At which biaxial strain in the (001) plane does the mean nearest-neighbour distance of KLaSn2O6 (P4/mmm) reach 2.202 Å, within 0.001 Å? This is answered here by calculations with r2SCAN in VASP. Keep in mind that runs exist only for 0, +1, +2 and +3 %, so the answer must be one of these settings.

Run one is made at 0 %. It gives 2.186 Å. Because stretching a crystal usually moves its atoms apart, a result that is too low tells us which side to search on. The next run uses +2 % and gives 2.202 Å. The value is within the tolerance, which completes the search after two runs.